### Finding the biaxial strain in its plane that gives MoTeSe (single layer) a set film height

We want to find the biaxial strain in its plane at which the film height of MoTeSe (single layer) reaches 4.030 Å, within 0.005 Å. We answer this with calculations using PBEsol in GPAW. The runs are limited to 0, +1.5, +3 and +4.5 %.

At 0 %, the first run gives 4.140 Å. The search started at one end of the range, and the result was too high. That leaves only the settings on one side. I chose +1.5 % for the next run. The result was 4.104 Å. We draw a straight line through the last two results. It meets the target at about +4.6 %. So we run at +4.5 %, the closest available setting, and get 4.031 Å. This result is within the tolerance. The search took three runs in total.